### Adjusting share of Ag replaced by Na to reach a chosen lattice parameter a for AgBr (rock salt)

Runs with r2SCAN+D3(BJ) in GPAW 26.7.0 are used to pin down the share of Ag replaced by Na at which the lattice parameter a of AgBr (rock salt) equals 5.863 Å, to within 0.010 Å. Runs can only be done at 0, 50, 75 and 100 %. Nothing in between is available.

A first calculation at 75 % comes out at 5.843 Å. That is too low, and one run does not show which way to go, so a second run is made at 0 %. It gives 5.746 Å. Drawing a straight line through the last two points puts the target near 90 %. We run the nearest available setting, 100 %, and get 5.894 Å. Neither 75 % nor 100 % is close enough, although 5.863 Å lies between their results and no setting exists in between. The nearer of the two is 75 %, at 5.843 Å. A linear estimate gives roughly 85 % for the target.